**Identifying which of the point defects in crystals that contain selenium meets a set change in volume per atom**

This search looked for a crystal among 11 point defects in crystals that contain selenium whose change in volume per atom was 1.57 % to within 0.20 %. Each candidate was calculated separately with PBE+D3(BJ) in GPAW.

For each candidate, distance to the site's neighbours was available from earlier calculations and is shown here.

```
candidate	crystal structure	defect	mean distance to neighbours (Å)
W2TeSe3	P3m1	16.7% Sb	2.84
TaWSe2S2	P3m1	Br-doped, cell of 24 atoms	2.67
In2SeS	P-6m2	Bi-doped, cell of 32 atoms	2.92
MoSe2	P6_3/mmc	Br-doped, cell of 24 atoms	2.61
Hf3Se2S4	P-3m1	25% As	2.79
In2Sb2Te5Se	Cm	20% Bi	3.09
Ga3InSe2S2	P3m1	As-doped, cell of 32 atoms	2.42
Hf4Te3Se5	Cm	20% P	2.57
HfSe2	CdI2 type	25% P, −3% biaxial strain in the (0001) plane	2.59
MoSeS	P3m1	25% V	2.37
GaInTeSe	P-6m2	I-doped, cell of 32 atoms	2.97
```

Earlier results for point defects in crystals that contain selenium showed that those with a larger distance to the site's neighbours mostly had a larger change in volume per atom. This guided the choice of candidates.

1. The first calculation, for W2TeSe3 with 16.7% Sb, gave 1.28 %.
2. The value was too low. The search moved to a larger distance to the site's neighbours with Bi-doped In2SeS (2.92 Å), which gave 1.52 %.

The search ended with Bi-doped In2SeS, which gave 1.52 % and met the target of 1.57 %.